This search covers 8 crystals that contain boron. The target is a bulk modulus of 83.10 GPa, within 3.00 GPa, and each candidate gets its own PET-MAD-S 1.6 run in UPET.

Earlier calculations give the formation energy of each candidate. They are listed below.

| candidate | structure | formation energy (eV/atom) |
|---|---|---|
| AlInBAs3 | Cm | -0.201 |
| GaIn2B3Sb6 | P3m1 | 0.291 |
| Al3GaB2N6 | P3m1 | -1.064 |
| GaBSbAs | R3m | -0.034 |
| HfTiB2 | Pmc2_1 | -0.879 |
| AlInBP3 | Cm | -0.323 |
| GaB3P4 | P-43m | -0.297 |
| AlIn3B2P6 | Cm | -0.141 |

Earlier results show a trend for crystals that contain boron. A higher formation energy usually comes with a lower bulk modulus. We choose candidates with this in mind.

We calculate GaB3P4 first and get 140.60 GPa. Above target. GaIn2B3Sb6 has a higher formation energy, 0.291 eV/atom, and gives 59.19 GPa. A line through the last two points suggests a formation energy of roughly 0.118 eV/atom. Among those left, GaBSbAs is closest at -0.034 eV/atom and gives 80.89 GPa. That is the crystal we were after. The search ends.